The aim is to find the biaxial strain in the (001) plane at which the band gap of Si7SnC8 (Pm) reaches 2.35 eV, to within 0.02 eV. This is answered with HSE06@PBE calculations in GPAW 26.7.0. Prior to these calculations, all structures had been relaxed using PBE. The available runs are restricted to -1.5, -0.75, 0, +0.75 and +1.5 %.

Starting at 0 % yields 2.43 eV. This is above the target, and a single run does not show which way to move, so a second run is made at +0.75 %. It gives 2.51 eV. A straight line through the last two runs reaches the target at about -0.75 %. The nearest available setting is -0.75 %, which gives 2.34 eV. The result is within tolerance, which concludes the search.